Search for the biaxial strain in the (0001) plane that gives SiO2 (P3_221) the wanted minimum direct gap

The aim is to find the biaxial strain in the (0001) plane at which SiO2 (P3_221) has a minimum direct gap of 6.03 eV (within 0.01 eV), using RPBE calculations carried out with GPAW. Only the settings -3, -2, -1 and 0 % were accessible in the calculations.

The first run, at 0 %, gives 5.92 eV.
The first run was made at one end of the available range, and its result was too low. Only settings on one side of it therefore remain, and the next run uses -1 %, which gives 5.96 eV.
A linear estimate from the last two points puts the target near -2.8 %, so the next run is at -3 %, the closest available setting. It yields 6.03 eV.
This lies within the tolerance, so the search ends here.